We search 12 point defects in crystals that contain selenium for a change in volume per atom of 1.533 %, within 0.100 %, calculating one candidate at a time with PBE+D3(BJ) in GPAW.

From earlier calculations, each candidate has the following distance to the site's neighbours:

| candidate | crystal structure | defect | mean distance to neighbours (Å) |
|---|---|---|---|
| ZrTiTe2Se2 | Pm | Cl-doped, cell of 24 atoms | 2.6113 |
| Al4TeSeS2 | P3m1 | Hg-doped, cell of 32 atoms | 2.6471 |
| Sn3Se4S2 | P3m1 | Sb-doped, cell of 36 atoms | 2.7513 |
| MoTeSe | P6_3mc | As-doped, cell of 24 atoms | 2.5259 |
| Ga2In2TeSe3 | P3m1 | 25% Ge, −3% biaxial strain in the (0001) plane | 2.7452 |
| Ga3InSe4 | P3m1 | 25% Sb, −1% biaxial strain in the (0001) plane | 2.8963 |
| PtSn3Se8 | P2/m | Sb-doped, cell of 24 atoms | 2.7724 |
| GaIn3Se4 | P3m1 | Sn-doped, cell of 32 atoms | 2.7544 |
| TaMoSeS3 | P3m1 | 8.33% As | 2.5344 |
| NbWTe2Se2 | P-6m2 | Sb-doped, cell of 24 atoms | 2.9539 |
| NbMoSeS3 | P3m1 | 5.56% Cl | 2.4869 |
| W3SeS5 | Cm | Mo-doped, cell of 27 atoms | 2.4288 |

Earlier results on point defects in crystals that contain selenium point to a trend: where the distance to the site's neighbours is larger, the change in volume per atom is mostly larger. This trend guides the choice.

For Mo-doped W3SeS5, our first candidate, the change in volume per atom is -0.102 %.

The value is too low. Next comes Cl-doped ZrTiTe2Se2, whose distance to the site's neighbours of 2.6113 Å is larger, and it gives 0.308 %.

Too low. A larger distance to the site's neighbours should help, so we try Sb-doped Sn3Se4S2 (2.7513 Å) and get -0.230 %.

Against the rule of thumb, Sb-doped Sn3Se4S2 leaves us further from the target, which shows the limits of the distance to the site's neighbours as a guide. Since the value lies below the target, we move to a larger distance to the site's neighbours and take Sb-doped NbWTe2Se2, at 2.9539 Å. It yields 2.940 %.

Joining the last two results with a straight line, we expect the target near a distance to the site's neighbours of 2.8640 Å. The nearest candidate left is Ga3InSe4 with 25% Sb, with 2.8963 Å. It yields 3.493 %.

Contrary to the rule of thumb, Ga3InSe4 with 25% Sb takes us further from the target. Clearly, the distance to the site's neighbours is not all that counts. Since the value lies above the target, we move to a smaller distance to the site's neighbours and take Sn-doped GaIn3Se4, at 2.7544 Å. It yields 1.598 %.

The result lies within the tolerance of the target, which makes this the crystal we seek.